From a set of 10 films that contain strontium, a crystal with an ionisation energy of 5.9 eV, within 0.1 eV, is to be found. For this, PBE calculations in VASP are carried out on one candidate after another. Values of the band gap from earlier calculations are available for all candidates and are collected below.

| candidate | crystal structure | film | band gap (eV) |
|---|---|---|---|
| Sr2ZrSnO6(100) | P4/mbm | 11.6 Å | 2.205 |
| Sr3Ca6BiSb2P3(110) | – | 9 Å, Sb at the surface | 0.327 |
| Sr3Cd3Ge3Te8Se4(100) | – | 13 Å, Se at the surface | 0.733 |
| SrMg2Bi2(11-20) | P-3m1 | 7.3 Å | 0.489 |
| Sr4Sb2O(100) | I4/mmm | 5.0 Å | 0.786 |
| SrZrTiPbO6(100) | I-4 | 11.4 Å | 2.559 |
| Sr2MgZnP2F2(100) | – | 8 Å, Mg at the surface | 0.778 |
| Sr3Ca2PbCl12(11-20) | – | 8 Å, Ca at the surface | 3.977 |
| SrO(001) | rock salt | 7.8 Å | 2.316 |
| SrSnO3(100) | Pnma | 5.8 Å | 1.741 |

For films that contain strontium, the ionisation energy is mostly higher where the band gap is larger, according to earlier results. This relation informs the selection.

For Sr3Cd3Ge3Te8Se4(100), the first candidate, the result is 5.4 eV.

The result lies below the target. Moving to a larger band gap, the next candidate is Sr2MgZnP2F2(100) (0.778 eV), which gives 3.5 eV.

With Sr2MgZnP2F2(100), the search moved away from the target rather than toward it, in contradiction to the rule of thumb. Evidently more than the band gap is involved. The search is carried on from here. To bring the result up, a candidate with a larger band gap is needed. The next calculation is for SrZrTiPbO6(100), with a band gap of 2.559 eV, and gives 5.9 eV.

The result matches the target of 5.9 eV within the tolerance, so this crystal is the one sought, found after three runs.